This section looks for a crystal among 13 crystals that contain arsenic whose mean nearest-neighbour distance is 2.4653 Å, within 0.0200 Å. Candidates are calculated one after another with PET-MAD-S 1.6 in UPET.

Below, each candidate is shown with its mean atomic mass, which is available in advance.

\begin{tabular}{lrr}
\hline
candidate & structure & mean atomic mass (u) \\
\hline
ZnCdSnPbAs4 & I-4 & 100.42 \\
Al3Ga2As4P & I-4m2 & 55.11 \\
In8AsP7 & R3 & 75.64 \\
Ga2In2SbAs3 & Pm & 89.45 \\
NbMoAs4 & Cm & 81.42 \\
Al4Ga2In2As5N3 & Pm & 55.85 \\
AlGa2As3 & Imm2 & 65.20 \\
Ba4BiSb2AsO12 & I4/mmm & 63.44 \\
AlGa4As5 & I-4 & 68.05 \\
Al3In2Sb2As3 & Cm & 77.89 \\
AlGaIn2As2N2 & Pc & 63.03 \\
La2Au2SnAs & P-6m2 & 144.23 \\
AlGaInAs3 & I4mm & 72.72 \\
\hline
\end{tabular}

Guided by earlier results for crystals that contain arsenic, the search assumes that a higher mean atomic mass mostly means a larger mean nearest-neighbour distance.

For In8AsP7, the first candidate, the result is 2.5413 Å.

Since the value is above the target, a candidate with a lower mean atomic mass is chosen: AlGa2As3, at 65.20 u. Its result is 2.4549 Å.

The search ends here, since this crystal meets the target of 2.4653 Å.